## Screening crystals that contain chlorine for a wanted value of the Young's modulus

This experiment searches 8 crystals that contain chlorine for a Young's modulus of 37.14 GPa, allowing 1.00 GPa either way. Each candidate is calculated separately with r2SCAN+rVV10, using VASP.

The following values of mean nearest-neighbour distance come from earlier calculations on the candidates.

| candidate | structure | mean nearest-neighbour distance (Å) |
|---|---|---|
| BeCl2 | Ibam | 2.0282 |
| RbCdCl3 | cubic perovskite | 2.8060 |
| LiCl | rock salt | 2.5374 |
| KCdCl3 | cubic perovskite | 2.7954 |
| CoCl2 | CdI2 type | 2.4258 |
| CsCdCl3 | cubic perovskite | 2.8277 |
| BeBrCl | Ima2 | 2.0822 |
| CoCl2 | R-3m | 2.4257 |

For crystals that contain chlorine, earlier results suggest that the mean nearest-neighbour distance and the Young's modulus mostly rise together. Candidates with a larger mean nearest-neighbour distance are therefore expected to have a higher Young's modulus. KCdCl3 is calculated first, and its Young's modulus is 40.98 GPa. The value is too high, so the search turns to a smaller mean nearest-neighbour distance: LiCl, at 2.5374 Å, gives 63.75 GPa. With LiCl the value moved away from the target, contrary to the rule of thumb. The mean nearest-neighbour distance evidently does not decide everything, and the search goes on. Because the last result exceeds the target, BeCl2 is taken next for its smaller mean nearest-neighbour distance of 2.0282 Å. Its result is 21.57 GPa. Since the value is too low, the next crystal should have a larger mean nearest-neighbour distance. The choice is CoCl2 (R-3m), at 2.4257 Å, and it yields 37.07 GPa. That is within the tolerance, so this is the crystal the search was meant to find.